# Screening tin-doped crystals for a target substitution energy

The question is which of 12 tin-doped crystals reaches a substitution energy of 6.472 eV, within 0.300 eV. Each candidate is calculated in turn, with PBEsol in VASP 6.6.1.

For each candidate, earlier calculations provide the change in volume per atom. These values are listed below.

| candidate | crystal structure | defect | change in volume (%) |
|---|---|---|---|
| Mg16ScAl12 | I-43m | Sn-doped, cell of 29 atoms | 0.8 |
| GaAlP2 | R3m | Sn-doped, +4.5% biaxial strain in the (0001) plane, cell of 28 atoms | 0.7 |
| Be2SiGeP4 | I-4 | Sn-doped, cell of 32 atoms | 2.2 |
| ScAlO3 | R3c | Sn-doped, cell of 40 atoms | 4.2 |
| InAgSe2 | R-3m | Sn-doped, cell of 28 atoms | 0.4 |
| AlFe3 | Fm-3m | Sn-doped, cell of 32 atoms | 1.7 |
| Al3Ga2P5 | Imm2 | Sn-doped, cell of 30 atoms | 1.2 |
| In2Pt8As | P4/mmm | Sn-doped, cell of 44 atoms | 0.1 |
| AlMoSi | P3_212 | Sn-doped, cell of 27 atoms | 1.8 |
| Zr3CN2 | P-3m1 | Sn-doped, cell of 24 atoms | 0.7 |
| HfTi3N4 | R-3m | Sn-doped, cell of 32 atoms | 2.2 |
| TaNbP4 | Cm | Sn-doped, cell of 36 atoms | 1.4 |

Guide for the search: in earlier results for tin-doped crystals, the substitution energy is mostly higher where the change in volume per atom is larger.

The search starts with Sn-doped Zr3CN2. Result: 5.800 eV. The last result is too low, so the search moves to a larger change in volume per atom. Sn-doped Al3Ga2P5 (1.2 %) gives 1.631 eV. Sn-doped Al3Ga2P5 moved the value away from the target, against the rule of thumb. The change in volume per atom alone does not decide the result. The search continues. Since the result falls short, the next pick has a larger change in volume per atom: Sn-doped ScAlO3 at 4.2 %, yielding 6.402 eV. This crystal meets the target. The search is complete.